Suppose we want the mean nearest-neighbour distance of ScVMo2 (P2/m) to be 2.659 Å, within 0.003 Å. At which biaxial strain in the (010) plane does this happen? We find out through calculations with revPBE, run in SIESTA. Only -1.5, 0, +1.5 and +3 % are available as settings for the runs, and any answer must be chosen from among them.

To get started, we calculate at 0 % and obtain 2.701 Å.

This is too high, but from a single run we cannot yet tell which way to go, so we make a second run at +1.5 %. It gives 2.680 Å.

If we draw a straight line through the two most recent results, it meets the target near +3.0 %. We therefore run at +3 %, the closest available setting, and get 2.659 Å.

The result lies within the tolerance, which means the search is finished. Reaching 2.659 Å took three runs.